This section searches 8 crystals of two elements for an effective hole mass of 0.586 mₑ within 0.020 mₑ, calculating one candidate after another with PBEsol+D3 in GPAW.

For each candidate, the minimum direct gap is available from earlier calculations. The values are these:

\begin{tabular}{lr}
\hline
candidate & minimum direct gap (eV) \\
\hline
CdS (P6\_3mc) & 1.1 \\
MgO (rock salt) & 4.8 \\
ZnS (P6\_3mc) & 2.2 \\
AgCl (rock salt) & 3.2 \\
MgS (rock salt) & 3.8 \\
MgF2 (rutile) & 7.0 \\
SiC (P6\_3mc) & 3.2 \\
MgSe (rock salt) & 2.7 \\
\hline
\end{tabular}

Rule from earlier results, limited to crystals of two elements: a larger minimum direct gap mostly goes with a larger effective hole mass. This rule guides the choice. Run 1: MgSe, 0.348 mₑ. The value is below the target, which calls for a larger minimum direct gap. AgCl, at 3.2 eV, gives 0.600 mₑ. This crystal is the one sought, and the search ends after two runs.